### Screening crystals that contain phosphorus for a target minimum direct gap

The aim is to find which of 10 crystals that contain phosphorus has a minimum direct gap of 1.65 eV, within 0.05 eV. The minimum direct gap is calculated with PBE in Elk 10.4.9, one candidate at a time. The crystal structures used here had been relaxed beforehand with PBEsol.

For all candidates, the mean atomic mass is known in advance, as shown below.

```
candidate          mean atomic mass (u)
AlInP2 (P3m1)                      50.9
GaAlP2 (P3m1)                      39.7
Al2GaP3 (P3m1)                     36.1
Ga3As2P (I-4m2)                    65.0
Ca3PF3 (Pm-3m)                     29.7
Al4As3P (P3m1)                     45.5
Ga4As3P (P-43m)                    66.8
Sr3PCl3 (Pm-3m)                    57.2
SrCaPI (Pmm2)                      71.4
Al2Ga3InP6 (P3m1)                  47.0
```

Earlier results for crystals that contain phosphorus show that those with a higher mean atomic mass mostly have a smaller minimum direct gap. This trend guides the choice of the next candidate.

The search starts with Al2GaP3. Its calculated minimum direct gap is 2.11 eV. To bring the value down toward the target, we move to a higher mean atomic mass with AlInP2, whose mean atomic mass is 50.9 u. Its result is 1.64 eV. That value is close enough to the target of 1.65 eV, so this crystal is the one sought.